The aim is to find, among 14 crystals of space group P4/mmm that contain oxygen, one with a maximum zone-centre phonon frequency without LO shift of 921 cm⁻¹ ± 8 cm⁻¹. Candidates are calculated one by one with SevenNet-l3i5 in SevenNet 0.13.0. The table below lists the mean nearest-neighbour distance of each candidate from earlier calculations.

| candidate | mean nearest-neighbour distance (Å) |
|---|---|
| Lu2MgTiO6 | 2.033 |
| Ba2InSbO6 | 2.215 |
| Ba3TaPb2O9 | 2.275 |
| TiSn3O6 | 2.144 |
| LaTiAl2O6 | 1.986 |
| La2ScRuO6 | 2.167 |
| Ba2MnSnO6 | 2.187 |
| Ca2NbSnO6 | 2.200 |
| LiZr2BiO6 | 2.233 |
| Gd2TiAlO6 | 2.043 |
| Ba2NbInO6 | 2.215 |
| Ce2AlRuO6 | 2.063 |
| Sr2RuBiO6 | 2.199 |
| SrAl2SnO6 | 2.025 |

The choice is guided by earlier results for crystals of space group P4/mmm that contain oxygen. In these, the maximum zone-centre phonon frequency without LO shift is mostly lower where the mean nearest-neighbour distance is larger.

A first calculation on Lu2MgTiO6 gives 849 cm⁻¹.

The value is below the target, so we pick a smaller mean nearest-neighbour distance. LaTiAl2O6 has 1.986 Å and gives 918 cm⁻¹.

This is the crystal sought. The search ends after two runs.